The aim is to find, among 15 films with (100) faces that contain tin, a crystal whose work function is 4.52 eV within 0.03 eV. We use PBEsol in VASP and calculate one candidate at a time.

For each candidate the mean nearest-neighbour distance is already known from earlier calculations:

| candidate | crystal structure | film | mean nearest-neighbour distance (Å) |
|---|---|---|---|
| NiAg2Sn(100) | P4/nmm | 6.3 Å | 2.636 |
| Ni2AgSn(100) | – | 7 Å, Ni at the surface | 2.598 |
| Al3Sn(100) | I4/mmm | 6.4 Å | 2.952 |
| SnSb(100) | I-4m2 | 14.9 Å | 3.019 |
| AgAuSn(100) | I4mm | 7.3 Å | 2.786 |
| Ag2PdSn(100) | Pmmn | 9.4 Å | 2.765 |
| VRh2Sn(100) | I4/mmm | 6.0 Å | 2.638 |
| Ag3Sn(100) | Pmmn | 9.5 Å | 2.902 |
| Cu2AgSn2(100) | C2/m | 7.7 Å | 2.702 |
| NiCu2Sn(100) | Pmn2_1 | 8.5 Å | 2.551 |
| Cu2AgAuSn2(100) | I4mm | 6.2 Å | 2.633 |
| Sn5Se2O8(100) | – | 12 Å, Se at the surface | 2.126 |
| Si4SnC(100) | Imm2 | 5.4 Å | 2.138 |
| SnPb4Se5(100) | I4/mmm | 6.4 Å | 2.846 |
| Sr2CdSnP2(100) | – | 9 Å, Cd at the surface | 2.593 |

For films with (100) faces that contain tin, earlier results suggest that as the mean nearest-neighbour distance rises, the work function tends to fall. That helps in choosing which candidate to try.

We start with Ag2PdSn(100), which gives 4.71 eV.

The result is above the target. Next is Ag3Sn(100), with a larger mean nearest-neighbour distance of 2.902 Å, which gives 4.50 eV.

So this is the crystal that matches the target of 4.52 eV, and the search ends.